Finding the volume per atom at which Ca2C (antifluorite) reaches a target band gap

Calculations with r2SCAN in VASP are used to find the volume per atom at which the band gap of Ca2C (antifluorite) equals 0.33 eV to within 0.01 eV. Only the settings 19.19, 19.803, 20.415, 21.028 and 21.64 Å³ were available for the runs.

First, 19.803 Å³ is tried, giving 0.36 eV. Since the value is too high and one run alone cannot show the direction, a second run follows at 21.028 Å³, giving 0.43 eV. The last two runs, joined by a straight line, place the target at about 19.28 Å³. At 19.19 Å³, the nearest setting to that, the result is 0.33 eV. With this value inside the tolerance, the search is complete after three runs.

The complete set of runs, arranged in the order in which they were made, is given in the table that follows.

| volume per atom (Å³) | band gap (eV) |
|---|---|
| 19.803 | 0.36 |
| 21.028 | 0.43 |
| 19.19 | 0.33 |